Which of 10 crystals of space group R-3m that contain tellurium has a maximum zone-centre phonon frequency without LO shift of 105.1 cm⁻¹, to within 3.0 cm⁻¹? To answer this, the maximum zone-centre phonon frequency without LO shift is calculated for individual candidates in turn, using MACE-MPA-0 in MACE 0.3.16. The mean atomic mass of each candidate is already known and is listed below.

```
candidate	mean atomic mass (u)
BaSrTe2	120
ZnCoTe2	95
HgPbTe2	166
CdPbTe2	144
ZnPbTe2	132
EuZnTe2	118
Sn2Te3S	109
Zn2TeSe	84
CdSnTe2	122
Zn4CdTe4Se	96
```

Earlier results for crystals of space group R-3m that contain tellurium show that those with a higher mean atomic mass mostly have a lower maximum zone-centre phonon frequency without LO shift. This guides the choice of the next candidate.

The first candidate is Zn4CdTe4Se, whose maximum zone-centre phonon frequency without LO shift comes out as 131.8 cm⁻¹. Since the result exceeds the target, the next candidate should have a higher mean atomic mass. This is Sn2Te3S (109 u), which gives 219.2 cm⁻¹. The calculation for Sn2Te3S runs against the rule of thumb, moving the result away from the target. Other influences besides the mean atomic mass must be present. The search continues. With the result too high, a candidate with a higher mean atomic mass is selected, namely HgPbTe2 at 166 u. It yields 94.1 cm⁻¹. With the result too low, a candidate with a lower mean atomic mass is selected, namely ZnPbTe2 at 132 u. It yields 111.9 cm⁻¹. Using a linear estimate from the last two results, the target corresponds to a mean atomic mass of about 145 u. CdPbTe2 is closest with 144 u, and its calculation yields 104.4 cm⁻¹. This crystal meets the target of 105.1 cm⁻¹ within the tolerance and is the one sought.